## Searching among crystals that contain germanium for a given band gap

Among 15 crystals that contain germanium, we look for one whose band gap is 3.4 eV, allowing 0.2 eV. Each candidate's band gap is calculated in turn using HSE06@PBE in GPAW. The calculations use crystal structures that had already been relaxed with another method, PBEsol.

Each candidate's mean atomic mass is known already. These values are listed below.

| candidate | structure | mean atomic mass (u) |
|---|---|---|
| Ge3TeSeS | Cm | 76.09 |
| HfGeO4 | Pc | 52.52 |
| Si3Ge2 | C2/m | 45.90 |
| SiGe2SnO8 | P2/m | 35.00 |
| Al4GeO8 | C2/m | 23.73 |
| SiGeSn2N4 | Cm | 49.27 |
| Ge3CO8 | C2 | 29.82 |
| Si3Ge2C3 | Fmm2 | 33.19 |
| Mg2GeS2O2 | Cm | 31.05 |
| Zr3Ge3N8 | R-3m | 43.12 |
| ZnGeAs2 | I-42d | 71.96 |
| HfGe3O8 | P2/m | 43.70 |
| MgGeN2 | R3m | 31.24 |
| Cd2SiGeO6 | R3 | 42.15 |
| Cd2SiGeAs4 | I-4 | 78.15 |

Among crystals that contain germanium, a higher mean atomic mass has mostly gone together with a smaller band gap in earlier results. This trend, which we apply only within crystals that contain germanium, guides our choice.

Beginning with ZnGeAs2, we find a band gap of 0.9 eV.

The value is too low. A lower mean atomic mass should help, so we take Si3Ge2, whose mean atomic mass is 45.90 u, and obtain 1.0 eV.

The result is too low, so we pick Al4GeO8, which has a lower mean atomic mass of 23.73 u. Its calculation gives 5.8 eV.

Taking the last two results as points on a straight line places the target at a mean atomic mass near 34.81 u. With 35.00 u, SiGe2SnO8 is the nearest remaining candidate. It gives 3.6 eV.

The search is thus finished after four runs, since this crystal is the one we set out to find.